For AlGaIn2O6 (P-6m2), the biaxial strain in the (0001) plane is sought at which the maximum zone-centre phonon frequency without LO shift equals 680 cm⁻¹ to within 1 cm⁻¹. The runs use MACE-MPA-0 in MACE. Calculations can be done at -1, 0, +1 and +2 % and at no other setting.

The first run, at +1 %, gives 692 cm⁻¹. The result exceeds the target, and a single run gives no direction. A second run at +2 % yields 699 cm⁻¹. A linear estimate from the last two runs puts the target at about -0.7 %. The nearest available setting, -1 %, gives 680 cm⁻¹. This is within the tolerance, and the search ends.